Our aim is to find the biaxial strain in the (0001) plane at which YB2 (P6/mmm) has a density of 5.128 g/cm³, within 0.020 g/cm³. To this end we carry out a series of r2SCAN calculations in VASP. The only settings at which we can run the calculation are -2, -1, 0, +1 and +2 %.

We begin at 0 %, where the calculation yields 5.036 g/cm³. To correct a value that is too low, we use the fact that stretching a crystal usually lowers its density. It points to −2 % as the next setting, for which we find 5.197 g/cm³. Fitting a straight line to the last two points, we expect the target at about −1.1 %, so the next run is at −1 %, the nearest available setting. It yields 5.117 g/cm³. The result therefore lies close enough to the target of 5.128 g/cm³, and we stop after three runs.